Selecting from crystals of space group Pm that contain sulfur by shear modulus

Which of 11 crystals of space group Pm that contain sulfur has a shear modulus of 17 GPa, to within 1 GPa? Each candidate is calculated in turn with PBEsol in VASP 6.6.1. For reference, the table below lists the formation energy of every candidate from previous calculations.

```
candidate,formation energy (eV/atom)
Zn4TeSeS2,-0.6208
GeSnS2,-0.3850
GaIn3S4,-0.5396
Cd3HgSeS3,-0.4956
In4TeS3,-0.4346
Ga2In2SeS3,-0.5311
Al2In2SeS3,-0.6408
Cd3HgTe3S,-0.3262
AlGaIn2SeS3,-0.5883
Ba2SeSO6,-2.1595
BiSbTe2S,-0.1833
```

In earlier results for crystals of space group Pm that contain sulfur, those with a higher formation energy have mostly had a lower shear modulus. This trend, which holds for crystals of space group Pm that contain sulfur, is used to guide the choice.

1. The search starts with AlGaIn2SeS3, which gives 23 GPa.
2. Since this lies above the target, the next candidate is BiSbTe2S, with a higher formation energy of −0.1833 eV/atom. It gives 18 GPa.

With this result the crystal sought has been found, and the search ends.